Selecting from films that contain yttrium by electron affinity

The task is to find which of 10 films that contain yttrium has an electron affinity of 2.445 eV, within 0.050 eV. The electron affinity is calculated for one candidate at a time, with PBE in Quantum ESPRESSO. Previous calculations provide the band gap of all candidates. The table below lists them.

| candidate | crystal structure | film | band gap (eV) |
|---|---|---|---|
| YScInN3(11-20) | P3m1 | 5.0 Å | 0.423 |
| Y3Sc2InN6(010) | – | 7 Å, Y at the surface | 0.794 |
| Y2SeO2(11-20) | P-3m1 | 5.8 Å | 1.758 |
| YScN2(010) | C2/m | 8.3 Å | 0.339 |
| Y2ScInN4(11-20) | R-3m | 6.8 Å | 1.032 |
| Y2HfO5(001) | Cmcm | 16.3 Å | 3.074 |
| Y2O3(010) | Pbcn | 5.8 Å | 2.692 |
| Y2Si2SO6(110) | – | 11 Å, S at the surface | 4.216 |
| YSc4N5(001) | I4/m | 9.2 Å | 0.188 |
| LiYNCl(11-20) | R3m | 3.5 Å | 1.870 |

The choice of candidates is guided by earlier results. For films that contain yttrium, those with a larger band gap mostly have a smaller electron affinity.

The first run is for YScN2(010). It gives 2.613 eV.

This is above the target. The next crystal is Y3Sc2InN6(010), whose band gap of 0.794 eV is larger. It gives 2.506 eV.

The last two results define a straight line. It reaches the target at a band gap of about 1.053 eV. Y2ScInN4(11-20) is nearest among those left, at 1.032 eV, and it gives 2.562 eV.

For Y2ScInN4(11-20), the value went the wrong way. The band gap alone does not decide the outcome. The search continues. Next is Y2SeO2(11-20), whose band gap of 1.758 eV is larger. Its result is 2.437 eV.

The target of 2.445 eV is reached within the tolerance. This crystal is the answer, found after four runs.